Which of 8 crystals of space group P4/mmm has a density of 9.4 g/cm³, within 0.2 g/cm³? Candidates are calculated one after another with MACE-MPA-0 in MACE. The mean atomic mass of each candidate is already known:

| candidate | mean atomic mass (u) |
|---|---|
| La2AlCoO6 | 46 |
| TiCdPd2 | 93 |
| HfTaN2 | 97 |
| GdTiSO2 | 54 |
| TiW | 116 |
| Mg2TeS | 52 |
| Fe6NiCu | 57 |
| GePbSe2 | 109 |

Among crystals of space group P4/mmm, a higher mean atomic mass has mostly gone with a higher density in earlier results, and the search uses this to choose.

The first candidate is La2AlCoO6, with a density of 6.7 g/cm³. With the result too low, Fe6NiCu is chosen for its higher mean atomic mass of 57 u. It returns 8.0 g/cm³. The value is below the target. A candidate with a higher mean atomic mass, HfTaN2 at 97 u, gives 14.3 g/cm³. Too high a value calls for a lower mean atomic mass. The candidate TiCdPd2, with 93 u, is calculated next and gives 9.1 g/cm³. No match was found. Judging by the results gathered and the rule used to steer the search, the expected mean atomic mass lies between 93 u and 97 u, but none of the candidates not yet tried falls within it. Of the crystals computed, TiCdPd2 came closest, at 9.1 g/cm³.